The band gap of TlPbI2Cl (P4/mmm) as a function of pressure: work so far

We want to find the pressure at which the band gap of TlPbI2Cl (P4/mmm) comes to 0.58 eV, to within 0.05 eV, using r2SCAN calculations in GPAW. We did not relax the structures with the same method. They had been relaxed with PBEsol before these calculations. The setup allows runs at 0, 1.5, 3 and 4.5 GPa only, and nothing in between.

The first run, at 0 GPa, gives 1.34 eV. The first run already used the setting at the end of the range, and its value came out too high. Only settings on one side remain, so the next run used 1.5 GPa, which gave 0.94 eV. The last two runs define a straight line that crosses the target at about 2.8 GPa. At 3 GPa, the closest setting we can use, the result is 0.60 eV. This lies close enough to the target value of 0.58 eV, so no further runs are needed.